## Finding the biaxial strain in the (001) plane that gives SrTe (rock salt) a chosen density

We want to find the biaxial strain in the (001) plane at which SrTe (rock salt) has a density of 4.869 g/cm³, give or take 0.010 g/cm³. To do so, we run calculations with PBEsol in VASP. The calculations can only be carried out at a fixed set of settings, namely -0.8, 0, +0.8 and +1.6 %.

We begin at 0 %, which gives 4.940 g/cm³. With the current result too high, physics offers a clear hint: stretching a crystal usually lowers its density. Following that hint, the search moves to +0.8 %, which gives 4.871 g/cm³. With this, the target of 4.869 g/cm³ is met within the tolerance, and no further runs are needed.